# Target band gap in crystals that contain bismuth

The target is a band gap of 1.25 eV, within 0.06 eV. The candidates are 14 crystals that contain bismuth. They are calculated one after the other with HSE06 in the unnamed plane-wave code. All structures come from an earlier relaxation with PBE+D3(BJ).

The table lists the mean atomic mass of each candidate, which is already known:

```
candidate     structure  mean atomic mass (u)
BiSbTe3          P2_1/m                 142.7
TaBiC2              R3m                 103.5
Bi3Te2O           P-3m1                 149.7
Bi2Te2S            R-3m                 141.0
BiSbTe3              Cm                 142.7
Bi4Te3S3            R3m                 131.5
BiSbTe2Se           R3m                 133.0
AlBiO3              R-3                  56.8
TiBiO3              R-3                  61.0
Sc2Bi2Te3Se3         Cm                 112.8
BiAsTe2Se           R3m                 123.6
Bi2TeSeS            R3m                 131.3
Bi4Te3S3           P2/m                 131.5
AuBiS2             P3m1                 117.5
```

The choice is guided by earlier results. For crystals that contain bismuth, a higher mean atomic mass mostly means a smaller band gap.

First comes Bi2Te2S. The calculated band gap is 0.48 eV. This is too low. The next candidate should have a lower mean atomic mass. AuBiS2, at 117.5 u, gives 0.00 eV. AuBiS2 does not follow the rule of thumb. Its result lies further from the target. The mean atomic mass is clearly not the only factor, and the search goes on. Since the result is too low, the next choice is TiBiO3, with a lower mean atomic mass of 61.0 u. The calculation gives 1.61 eV. The result is above the target, so we pick a crystal with a higher mean atomic mass. This is TaBiC2, with 103.5 u. It yields 1.27 eV. This crystal is the one we were looking for. The search ends after four runs.